Which of the elemental crystals has the wanted elastic constant C13

Here, 8 elemental crystals are candidates, and the task is to find one whose elastic constant C13 is 27.2 GPa, within 0.9 GPa. Elastic constant C13 is calculated for each in turn with PBE+D3(BJ) in VASP 6.6.1.

Earlier calculations give the mean nearest-neighbour distance for each candidate, as listed below.

| candidate | structure | mean nearest-neighbour distance (Å) |
|---|---|---|
| Se | P3_221 | 2.4447 |
| In | I4/mmm | 3.3000 |
| Se | P3_121 | 2.4444 |
| As | R-3m | 2.5384 |
| Te | P3_221 | 2.9171 |
| Te | P3_121 | 2.9169 |
| S | P3_221 | 2.0769 |
| S | P3_121 | 2.0770 |

Guiding the choice here is a trend from earlier results for elemental crystals, in which a larger mean nearest-neighbour distance mostly comes with a higher elastic constant C13.

The first candidate is As, with an elastic constant C13 of 30.5 GPa.

Too high. Next comes Se (P3_121), whose mean nearest-neighbour distance is smaller at 2.4444 Å, and it gives 27.1 GPa.

Here the result falls within the tolerance, identifying this crystal as the one looked for.